This page records a search among 11 films with (11-20) faces for a surface energy of 0.59 J/m² (tolerance 0.07 J/m²). Each candidate was calculated individually with PBE as implemented in VASP 6.6.1.

Earlier calculations provide the mean nearest-neighbour distance for every candidate, as given in the following table.

<table>
<tr><th>candidate</th><th>crystal structure</th><th>film</th><th>mean nearest-neighbour distance (Å)</th></tr>
<tr><td>Al5As2P3(11-20)</td><td>R3m</td><td>5.9 Å</td><td>2.3765</td></tr>
<tr><td>Si4GePb(11-20)</td><td>P3m1</td><td>8.1 Å</td><td>2.4106</td></tr>
<tr><td>SiC3(11-20)</td><td>R3m</td><td>4.3 Å</td><td>1.5598</td></tr>
<tr><td>AlGaInAs3(11-20)</td><td>P3m1</td><td>6.2 Å</td><td>2.5038</td></tr>
<tr><td>Mg3SeO2(11-20)</td><td>P-3m1</td><td>6.6 Å</td><td>2.0865</td></tr>
<tr><td>Al3As2P(11-20)</td><td>P3m1</td><td>4.0 Å</td><td>2.3643</td></tr>
<tr><td>AlGaInSb3(11-20)</td><td>P3m1</td><td>4.5 Å</td><td>2.6814</td></tr>
<tr><td>MgSiO3(11-20)</td><td>R3c</td><td>9.8 Å</td><td>1.7452</td></tr>
<tr><td>TaN(11-20)</td><td>WC type</td><td>8.7 Å</td><td>2.1627</td></tr>
<tr><td>TaNbC2(11-20)</td><td>P-6m2</td><td>3.7 Å</td><td>2.0648</td></tr>
<tr><td>Ca2NCl(11-20)</td><td>P-3m1</td><td>7.2 Å</td><td>2.3883</td></tr>
</table>

Earlier results for films with (11-20) faces show that those with a larger mean nearest-neighbour distance mostly have a lower surface energy. This tendency guides the choice of the next candidate.

Starting with Ca2NCl(11-20), the result is 0.78 J/m². As the result exceeds the target, the search moves to a larger mean nearest-neighbour distance. The next candidate, AlGaInAs3(11-20) (2.5038 Å), yields 0.56 J/m². This crystal meets the target within the tolerance and is the one sought.